## Locating the biaxial strain in the (010) plane at which La2IrSn4 (Amm2) attains a given mean nearest-neighbour distance

At which biaxial strain in the (010) plane does the mean nearest-neighbour distance of La2IrSn4 (Amm2) come to 2.901 Å, within 0.001 Å? This was determined from PBE calculations performed in VASP. Runs are available at 0, +1, +2 and +3 % and at no other settings.

We began at +1 %, which yielded 2.905 Å. The next setting, 0 %, was selected on physical grounds: the value so far was too high, and stretching a crystal usually moves its atoms apart. This run gave 2.898 Å. Although the target of 2.901 Å is bracketed by the results for 0 % and +1 %, two neighbouring settings, neither lies within the tolerance, so the search stops without a match. The closest result is 2.898 Å, obtained with 0 %. Interpolating linearly, the target would be reached at roughly +0.4 %.